The question was which share of Nb replaced by Hf gave Nb3B2 (P4/mbm) a formation energy of −0.54 eV/atom, within 0.01 eV/atom. It was answered with calculations using r2SCAN in VASP 6.6.1. The set of settings at which runs could be made was restricted to 0, 16.7, 50, 83.3 and 100 %.

The search began at 16.7 %, which gave −0.67 eV/atom. The result was too low. With only one point, the direction was unknown, so 0 % was tried next, and it gave −0.72 eV/atom.

Following a straight line through the last two points, the target was expected at about 60 %. The next run, at 50 %, gave −0.62 eV/atom. From the last two runs, a linear estimate placed the target near 90 %. The nearest available setting, 83.3 %, gave −0.54 eV/atom. This value was accepted as within the tolerance, which ended the search.